Goal: find the strain along [0001] under uniaxial stress at which Co3Pd (P-3m1) has a mean nearest-neighbour distance of 2.519 Å, give or take 0.002 Å. Method: PET-OMat-S in UPET. The runs are limited to the following settings: -3, -1.5, 0, +1.5 and +3 %.

First run at 0 %: 2.512 Å. Stretching a crystal usually moves its atoms apart. Given that the value is too low, +3 % is the sensible next setting, and it gives 2.527 Å. A straight line through the last two runs reaches the target at about +1.4 %. The nearest available setting is +1.5 %, which gives 2.520 Å. That meets the target of 2.519 Å within the tolerance. The search is finished.